The task: find, among 12 crystals that contain gallium, a crystal whose volume per atom equals 11.07 Å³ to within 0.50 Å³. PBE calculations in VASP handle one candidate at a time.

The candidates and their known mean atomic masses:

| candidate | structure | mean atomic mass (u) |
|---|---|---|
| AlGa4In3As8 | Pm | 78.1 |
| Al2Ga3As4P | R3m | 59.4 |
| AlGa2In2Sb2As3 | Cm | 86.4 |
| Ga3In3SbAsP4 | Pm | 72.9 |
| AlGa2P3 | I-4m2 | 43.2 |
| AlGaInP3 | Cm | 50.7 |
| Sc4GaN5 | I4/mmm | 32.0 |
| Ga5In2As7 | R3m | 78.8 |
| La4CrGa6Ge6 | Im-3m | 86.0 |
| Lu8Ga3Co | P6_3mc | 139.0 |
| Ca2Al6Ga6Ni5 | R-3m | 50.2 |
| GaCuO2 | P3m1 | 41.3 |

Earlier results for crystals that contain gallium show that those with a higher mean atomic mass mostly have a larger volume per atom. We use this to guide the choice.

AlGa2In2Sb2As3 comes first. Its volume per atom is 28.41 Å³. Since the value is too high, we choose Sc4GaN5, with a lower mean atomic mass of 32.0 u, and obtain 11.26 Å³. With this the target 11.07 Å³ is reached, and this crystal is our answer. The search uses two runs.